**Target density of states near the Fermi level among crystals that contain osmium**

We search 11 crystals that contain osmium for a density of states near the Fermi level of 0.628 states/eV per atom within 0.020 states/eV per atom. The density of states near the Fermi level of each candidate is calculated separately with PBEsol in VASP 6.6.1.

For all candidates, the mean atomic mass is known in advance, as listed below.

| candidate | structure | mean atomic mass (u) |
|---|---|---|
| OsRe3 | Pm-3n | 187 |
| Na2OsBr3Cl3 | Fmm2 | 65 |
| Ta4Fe2IrOs | R-3m | 152 |
| OsS2 | rutile | 85 |
| OsO3 | ReO3 type | 60 |
| Na2NbOsO6 | R-3 | 43 |
| Tl2OsBr3Cl3 | Fmm2 | 105 |
| K2OsBr6 | Fm-3m | 83 |
| Cs2OsBr3Cl3 | Fmm2 | 89 |
| K2OsBr3Cl3 | Fmm2 | 68 |
| Rb2OsBr3Cl3 | Fmm2 | 79 |

The choice of candidates is guided by earlier results for crystals that contain osmium. In these, the density of states near the Fermi level is mostly higher when the mean atomic mass is higher. Candidate 1 is K2OsBr6. Its density of states near the Fermi level is 0.521 states/eV per atom. This result is too low, so the next candidate should have a higher mean atomic mass. It is Cs2OsBr3Cl3, with a mean atomic mass of 89 u, and gives 0.639 states/eV per atom. This crystal meets the target within the tolerance. The search is complete.